# Finding the strain along [010] under uniaxial stress that gives CuAuSn8 (C222) the wanted volume per atom

The question here is what strain along [010] under uniaxial stress brings the volume per atom of CuAuSn8 (C222) to 25.073 Å³, to within 0.010 Å³. Calculations with vdW-DF-cx in SIESTA 5.4.2 answer it. For this check, the available settings are -1.6, -0.8, 0, +0.8 and +1.6 %, so the answer has to come from one of those.

Run 1 at 0 % comes out at 25.024 Å³. Stretching a crystal usually gives it more volume. Given that the value is too low, +1.6 % is the sensible next setting, and it gives 25.122 Å³. The last two runs, joined by a straight line, hit the target at roughly +0.80 %. +0.8 % is the nearest setting I can use, and it gives 25.073 Å³. That is within the tolerance, so the search stops here.

Here are all the runs described above, in the order they were made.

| strain (%) | volume per atom (Å³) |
|---|---|
| 0 | 25.024 |
| 1.6 | 25.122 |
| 0.8 | 25.073 |